The question here is simple: which biaxial strain in the (0001) plane gives ZnHgSeS (R3m) an in-plane stress of -2.8 GPa, to within 0.3 GPa? We answer it step by step with PBEsol calculations in VASP. We are limited to a fixed set of settings here, namely -3, -1.5, +1.5 and +3 %, so no other values can be chosen.

Starting at -1.5 %, we obtain -1.4 GPa. So far the value is too high. Since more stretching needs more tensile stress, the next setting to try is -3 %, which gives -2.9 GPa. This is near enough to -2.8 GPa, so we stop after two runs.